# A crystal with a target density among crystals of space group R3m

I wanted to find, among 15 crystals of space group R3m, one with a density of 3.06 g/cm³ give or take 0.20 g/cm³. Each candidate was calculated in turn with PET-MAD-S 1.6 in UPET 0.3.1.

For each candidate I already had the mean atomic mass, shown in this table.

| candidate | mean atomic mass (u) |
|---|---|
| Hf4Te3SeS4 | 108.66 |
| WMoN | 97.93 |
| ZrGeSn3C3 | 69.50 |
| Si9Sn | 37.15 |
| HfTi3As3C | 69.86 |
| ZnSnSbAs | 95.19 |
| Ga6BSb7 | 91.53 |
| MgZn3HgS5 | 58.13 |
| Si3Ge4Sn2C | 62.42 |
| AlIn3Sb2As2 | 95.60 |
| Ga5SbAsP3 | 63.82 |
| SiGeSn3 | 91.37 |
| Ca2TeSe | 71.68 |
| CaScTlN2 | 63.49 |
| TaSi7C8 | 29.60 |

For crystals of space group R3m, earlier results show that those with a higher mean atomic mass mostly have a higher density, so I used that to guide the choice.

1. For Ga6BSb7, my first candidate, the density is 5.57 g/cm³.
2. This is too high, so a crystal with a lower mean atomic mass is next: ZrGeSn3C3, with 69.50 u. It gives 6.11 g/cm³.
3. That result for ZrGeSn3C3 goes against the trend, so the mean atomic mass alone doesn't decide it. I continued from this point. Since the value is too high, the next choice is Si9Sn, whose mean atomic mass is lower at 37.15 u. The result is 2.88 g/cm³.

This crystal is the one I was searching for.